Task: find the share of Al replaced by Ga at which the volume per atom of AlN (rock salt) reached 9.692 Å³, within 0.070 Å³. Calculations were run with MACE-MPA-0 in MACE 0.3.16. The runs were limited to 0, 25, 50, 75 and 100 %. No other settings were possible.

Run 1 was made at 0 % and gave 8.281 Å³.

The result of the first run, made at an end of the range of settings, was too low. That left only the settings on one side. 50 % was tried next and gave 9.087 Å³.

The change went toward the target but did not reach it. A run further on, at 75 %, gave 9.391 Å³.

A straight line through the last two runs reached the target at about 100 %. The nearest available setting was 100 %, which gave 9.694 Å³.

This result was close enough to the target of 9.692 Å³, within the tolerance, and the search was finished.